Calculations with LDA in VASP 6.6.1 are made for one candidate at a time to find which of 14 films that contain oxygen has an ionisation energy of 7.307 eV to within 0.100 eV. Relaxation of the structures had been done separately with HSE06.

The band gap of each candidate is known from earlier calculations and is listed below.

| candidate | crystal structure | film | band gap (eV) |
|---|---|---|---|
| ZnSiO3(11-20) | R-3 | 7.1 Å | 2.89 |
| SrW2O6(010) | C2/m | 4.4 Å | 2.39 |
| ZrO2(110) | P2_1/c | 10.9 Å | 3.72 |
| Ca2Ge3O8(110) | C2/m | 10.3 Å | 3.08 |
| SrO2(100) | Cmcm | 12.9 Å | 2.36 |
| AlCuO2(10-10) | P6_3/mmc | 12.3 Å | 1.51 |
| Ga2O3(010) | Pbcn | 5.0 Å | 1.28 |
| TaGaO4(010) | P2/c | 16.7 Å | 3.19 |
| ZnMoO4(110) | P2/c | 10.8 Å | 2.52 |
| Ba2Sn3O8(110) | C2/m | 5.7 Å | 2.02 |
| SrTa2O6(10-11) | P-31m | 10.4 Å | 4.28 |
| GaBiTeO6(11-20) | P312 | 10.4 Å | 2.20 |
| Bi2SO2(001) | Pnnm | 7.6 Å | 1.64 |
| Zn2GaNO2(100) | Cmc2_1 | 14.4 Å | 1.31 |

For films that contain oxygen, earlier results link a larger band gap to a mostly higher ionisation energy. The next candidate is chosen on that basis.

The first candidate is Bi2SO2(001). Its ionisation energy comes out as 5.243 eV. The value falls short of the target. Next is TaGaO4(010), which has a larger band gap (3.19 eV). Result: 7.833 eV. A straight line through the two latest points meets the target near a band gap of 2.88 eV, so ZnSiO3(11-20) (2.89 eV) is chosen. Result: 7.311 eV. The search ends here with this crystal. Total: three runs.